## Tuning the density of PdPt7Si7Ge (Pm) by biaxial strain in the (001) plane

This search determines the biaxial strain in the (001) plane that brings the density of PdPt7Si7Ge (Pm) to 11.613 g/cm³, within 0.020 g/cm³. Calculations use PET-MAD-S 1.6 and are performed in UPET. Runs are available only at the following settings: 0, +1, +2 and +3 %.

At 0 %, the calculated value is 11.832 g/cm³.
The current result is too high. It is known that stretching a crystal usually lowers its density. Accordingly, +2 % is chosen next. Result: 11.603 g/cm³.
The tolerance is met. No further runs are made.